The task is to find which of 10 crystals that contain cadmium has a maximum zone-centre phonon frequency without LO shift of 235.0 cm⁻¹, within 4.0 cm⁻¹. The maximum zone-centre phonon frequency without LO shift is calculated for one candidate at a time with PET-OMAD-S in UPET. Earlier calculations provide the mean nearest-neighbour distance for every candidate, as given in the following table.

```
candidate   structure  mean nearest-neighbour distance (Å)
Cd3TeSe2        P-3m1                                2.852
MgZn2CdTe4         Pm                                2.676
Cd3HgS4         P-4m2                                2.526
La2CdPtGe2      P-6m2                                2.766
Cd2PbSe3        I-4m2                                2.692
Cd2SbCl           R3m                                2.741
GaCdCu           Pmmm                                2.553
TiCdSb2           R3m                                2.739
Cd3Te2Se        P-3m1                                2.916
Cd5Te2SeS2      I-4m2                                2.632
```

The choice is guided by a trend seen in earlier results for crystals that contain cadmium: where the mean nearest-neighbour distance is larger, the maximum zone-centre phonon frequency without LO shift is mostly lower.

The search began with Cd3TeSe2. Its maximum zone-centre phonon frequency without LO shift came out as 149.6 cm⁻¹. The result falls short of the target. The next candidate is therefore MgZn2CdTe4, whose mean nearest-neighbour distance is smaller at 2.676 Å. Its result was 260.9 cm⁻¹. A linear estimate from the last two results placed the target at a mean nearest-neighbour distance of about 2.717 Å. The nearest candidate left was TiCdSb2 (2.739 Å), which gave 232.8 cm⁻¹. This identifies the crystal in question, and no further candidates were examined.